Which crystal, of 10 crystals of space group P-43m, reaches a transverse speed of sound of 4.13 km/s, within 0.09 km/s? Candidates are calculated singly with PBE+D3(BJ) in CP2K 2026.2. For every candidate the mean atomic mass is known in advance:

| candidate | mean atomic mass (u) |
|---|---|
| Zn4Te3Se | 90 |
| GePb4C3 | 117 |
| Al4SbP3 | 40 |
| Al4AsP3 | 34 |
| B4PN3 | 15 |
| Ga4As3P | 67 |
| GeSn4C3 | 73 |
| Cd4Te3Se | 114 |
| In4AsP3 | 78 |
| Al4Sb3As | 69 |

Earlier results for crystals of space group P-43m suggest that a higher mean atomic mass usually comes with a lower transverse speed of sound. The search uses this.

First: Al4Sb3As. Result: 2.80 km/s. That is too low, so the next candidate has a lower mean atomic mass: Al4SbP3, at 40 u. It gives 3.71 km/s. Linear estimate: a mean atomic mass of about 27 u. Nearest remaining candidate: Al4AsP3, at 34 u. Result: 4.15 km/s. With 4.15 km/s, Al4AsP3 meets the target of 4.13 km/s.